Calculations with r2SCAN in VASP are used to determine the share of Sb replaced by N at which AlSb (zinc blende) reaches a volume per atom of 14.395 Å³, allowing a deviation of 1.000 Å³. Calculations are available only at 0, 33.3, 66.7 and 100 %, so the answer can be given only in terms of these settings.

The search begins at 33.3 %, where the calculation yields 21.193 Å³.
With the value too high and only one point available, it is unclear which way the setting should move, so a further run is made at 100 %, where the result is 10.412 Å³.
Drawing a straight line through the two most recent runs places the target at roughly 75 %, so the next run is made at the nearest available setting, 66.7 %, and gives 14.389 Å³.
With this value inside the tolerance, the search is complete, having taken three runs in total.